Mean nearest-neighbour distance of BP (wurtzite) as a function of biaxial strain in the (0001) plane

Which biaxial strain in the (0001) plane gives BP (wurtzite) a mean nearest-neighbour distance of 1.9484 Å, within 0.0020 Å? Runs with r2SCAN in VASP settle it. The available settings are -1, -0.5, 0, +0.5 and +1 %, and no others can be run.

At 0 % the result is 1.9571 Å.

The current value is too high. It is known that stretching a crystal usually moves its atoms apart. This points to −0.5 %, and the run there gives 1.9493 Å.

The result lies within the tolerance, so no further run is needed.